Which strain along [001] under uniaxial stress brings the volume per atom of TiMo (Cmmm) to 16.071 Å³? We accept results within 0.006 Å³. Each run is done with Quantum ESPRESSO at the PBE level. Only the settings 0, +1, +2 and +3 % are available for runs.

Run 1 is at +2 % and gives 16.029 Å³. So far the result is too low. From physics, stretching a crystal usually gives it more volume. The next setting is chosen on the side this points to. +3 % gives 16.069 Å³. That is close enough to 16.071 Å³. We stop after two runs.